Search among crystals of space group R32 for a given formation energy

The aim is to find which of 14 crystals of space group R32 has a formation energy of −2.543 eV/atom, within 0.100 eV/atom. The formation energy is calculated for one candidate at a time with PBE in SIESTA. The mean nearest-neighbour distance of each candidate is known from earlier calculations and is listed below.

```
candidate  mean nearest-neighbour distance (Å)
Sc4S3O3                                   2.26
Ta2MoN3                                   2.21
AlGaO3                                    1.92
Ta3Nb3Pb2                                 2.77
Ni6BiSb5                                  2.60
Zn5In                                     2.66
Ta3Nb3Sn2                                 2.74
Zr3O                                      2.28
Zn5Sn                                     2.67
AlMo2N3                                   2.10
MgHfO3                                    2.07
ZrCdO3                                    2.14
Mg5Pb                                     3.22
SrHfAl2O6                                 1.98
```

To steer the search, the trend from earlier results for crystals of space group R32 is used. Where the mean nearest-neighbour distance is larger, the formation energy is mostly higher as well.

AlMo2N3 is calculated first and gives −0.685 eV/atom. Since the value is above the target, a crystal with a smaller mean nearest-neighbour distance is chosen next. This is AlGaO3 (1.92 Å), which gives −2.472 eV/atom. The result matches the target of −2.543 eV/atom within the tolerance, so this crystal is the one sought.